This search looks for the biaxial strain in its plane that gives WMoO6 (single layer) a minimum direct gap of 2.74 eV, within 0.02 eV. All runs use PBE in VASP. Runs can only be done at the following settings: 0, +1.5, +3 and +4.5 %.

Starting at 0 %, we get 2.25 eV. The first run already used the setting at one end of the range, and the result came out too low. That leaves only the settings on one side, so the next run uses +3 %, which gives 2.63 eV. The last two runs, joined by a straight line, point to about +3.9 %. So we take +4.5 %, the closest available setting, which gives 2.73 eV. The target of 2.74 eV is met within the tolerance, and the search ends here.